**TiNbAl6 (Cmmm): finding the strain along [100] under uniaxial stress that gives the wanted volume per atom**

At what strain along [100] under uniaxial stress does TiNbAl6 (Cmmm) get a volume per atom of 15.44 Å³, within 0.01 Å³? Calculations with PBEsol in VASP 6.6.1 answer that. Settings other than -1.5, -1, -0.5 and 0 % could not be run, so only those values are covered.

A first run at -1 % yields 15.50 Å³. Here the physics helps: stretching a crystal usually gives it more volume. With the current value too high, the search moves to -1.5 %, giving 15.44 Å³. That matches 15.44 Å³ within tolerance, so the search is done.